Finding the pressure that gives TiAl (P4/mmm) a chosen Debye temperature

Calculations with PET-OMAD-S in UPET 0.3.1 seek the pressure at which the Debye temperature of TiAl (P4/mmm) equals 559 K, within 2 K. Runs can be made at 0, 2, 4, 6 and 8 GPa only.

A first calculation at 6 GPa yields 550 K.

This lies below the target. To find the direction, a run at 8 GPa follows. It yields 559 K.

The target is reached at 8 GPa, with 559 K.